The task: among 11 crystals that contain silicon, find one whose maximum zone-centre phonon frequency without LO shift is 745 cm⁻¹, within 20 cm⁻¹. We run GFN1-xTB in tblite 0.8.0 for one crystal at a time.

First, the bulk modulus of every candidate. Earlier calculations give these values:

```
candidate   structure  bulk modulus (GPa)
TaSi4Ge5        I-4m2               78.44
Si4GePbN8          Pm              147.00
SiGe         wurtzite               75.64
Si5PbC6          P31m              185.88
Si4PbC5           R3m              179.96
Si5Sn            C2/m               81.82
Si3Ge7             Cm               74.43
HfTaSi8C10         Cm              180.85
Ti3SiS8          C2/m               67.42
SiGe7            Amm2               66.10
Si7Sn            Amm2               80.01
```

To choose, we use what earlier results show for crystals that contain silicon. Those with a higher bulk modulus mostly have a higher maximum zone-centre phonon frequency without LO shift as well.

We start with Si3Ge7. The result is 423 cm⁻¹. This is too low, so we go to a crystal with a higher bulk modulus. That is Si4GePbN8, with 147.00 GPa. Its result is 987 cm⁻¹. Too high. The next candidate should have a lower bulk modulus. We choose Si5Sn, whose bulk modulus is 81.82 GPa, and get 474 cm⁻¹. After three runs, the search stops here without a match. The results so far, read together with the rule that guided the search, put the wanted bulk modulus between 81.82 GPa and 147.00 GPa. None of the untried candidates falls in that range. The closest result was for Si4GePbN8, at 987 cm⁻¹.